The question is at which thickness of a film with (100) faces the band gap of SnO2 (rutile) comes to 1.510 eV, within 0.020 eV. It is settled by PBEsol calculations run in Quantum ESPRESSO. The settings open to us are limited to 4.8, 7.2, 9.5 and 11.9 Å.

The first run, at 9.5 Å, gives 1.617 eV.

That is too high, and one run does not show which way to go, so a second run is made at 7.2 Å. It gives 1.671 eV.

Reversing direction, the run at 11.9 Å gives 1.498 eV.

This is within the tolerance, so the search ends.